We have 8 films with (110) faces and want one whose surface energy is 0.764 J/m², give or take 0.040 J/m². The surface energy is calculated with VASP 6.6.1 at the HSE06 level, one crystal at a time.

From earlier calculations we already know the mean nearest-neighbour distance of each candidate:

```
candidate	crystal structure	film	mean nearest-neighbour distance (Å)
AlInP2(110)	I-42d	6.0 Å	2.38
SnS2(110)	I-42d	8.1 Å	2.33
Pb3TeSe2(110)	P2/m	11.4 Å	2.92
MgZnSe2(110)	I-42d	4.1 Å	2.41
TlCl(110)	rock salt	11.2 Å	3.12
CdZnS2(110)	I-42d	6.0 Å	2.33
SiN2(110)	Pa-3	9.4 Å	1.58
TaNO(110)	P2_1/c	3.5 Å	1.91
```

For films with (110) faces, earlier results suggest that the surface energy is mostly lower where the mean nearest-neighbour distance is larger. This is our guide in choosing the next candidate.

We begin with Pb3TeSe2(110), which gives a surface energy of 0.325 J/m².

That is too low, so we pick a crystal with a smaller mean nearest-neighbour distance: AlInP2(110), whose mean nearest-neighbour distance is 2.38 Å. It gives 0.879 J/m².

A linear estimate from the last two results suggests a mean nearest-neighbour distance of about 2.49 Å. Among those left, MgZnSe2(110) is nearest at 2.41 Å. Its result is 0.345 J/m².

It is worth pausing to see why we stop here. The guiding rule, together with what we have calculated, tells us that mean nearest-neighbour distance ought to lie between 2.38 Å and 2.41 Å. When we check the remaining candidates, none of them does. The best result we obtained was for AlInP2(110), at 0.879 J/m², after three runs in all.